Goal: a longitudinal speed of sound of 9.063 km/s for AlBP2 (P-4m2), within 0.007 km/s, set by strain along [100] under uniaxial stress. All runs are PBEsol calculations in Quantum ESPRESSO. Permitted settings for the runs are -2, -1, 0, +1 and +2 %. Intermediate values are not available.

Run 1 is at 0 %: 9.032 km/s. The result falls short of the target. A second run at +2 %, to find the direction, gives 8.950 km/s. The last two runs, joined by a straight line, meet the target at roughly −0.8 %. The next run is at −1 %: 9.067 km/s. The target is met within the tolerance, which ends the search.